Sought: the pressure that brings the lattice parameter a of In2TeSe (P4/mmm) to 3.570 Å, within 0.004 Å. Each run uses PBEsol in Quantum ESPRESSO. The available settings are 0, 1.5, 3 and 6 GPa. No other setting can be run.

A first run at 1.5 GPa yields 3.589 Å. It is known that pressure usually shortens the lattice parameters. Because the current value is too high, the next run used 3 GPa and obtained 3.569 Å.

Since the result is within the tolerance, the search ends. Interpolating between the runs places exactly 3.570 Å near 2.93 GPa.